# Finding the strain along [110] under uniaxial stress that gives ReTeS (F-43m) the right density

Calculations with PET-OMAD-S in UPET are used to track down the strain along [110] under uniaxial stress at which the density of ReTeS (F-43m) comes to 9.15 g/cm³, allowing a margin of 0.01 g/cm³. Because runs can only be performed at -3, -1.5, 0, +1.5 and +3 %, the question comes down to choosing among these settings.

To begin with, a run at +1.5 % gives 9.03 g/cm³. So far the result is too low. Physics offers a guide here: stretching a crystal usually lowers its density. Following that hint, the next run uses −1.5 % and yields 9.14 g/cm³. This settles the question: at −1.5 % the value comes to 9.14 g/cm³, within range of 9.15 g/cm³, and it took two runs to get there.